Calculations with MACE-MPA-0 in MACE 0.3.16 were used to find which of 10 crystals that contain indium has a mean nearest-neighbour distance of 1.39 Å, within 0.03 Å. We calculated one candidate at a time.

The following table lists the mean atomic mass, which is known for every candidate.

```
candidate	structure	mean atomic mass (u)
AlGa3In4O12	R3	44
In8CuAg3	C222	109
InTlP2	R3m	95
InAuPd3Sn	P3m1	125
Ta4InTe4Se4	F-43m	128
LiInPt2F8	I422	55
CaIn2SbP	P6_3mc	84
LiInSe2	P3m1	70
GaInC3N6	R3c	28
GaIn4Sb3As2	R3m	104
```

In earlier results for crystals that contain indium, crystals whose mean atomic mass is higher mostly have a larger mean nearest-neighbour distance. We rely on this trend when selecting candidates.

1. The first calculation, for AlGa3In4O12, gave 2.02 Å.
2. The last result exceeded the target. We therefore moved to a lower mean atomic mass and calculated GaInC3N6 (28 u), obtaining 1.39 Å.

It is therefore the crystal that was looked for. The search required two runs.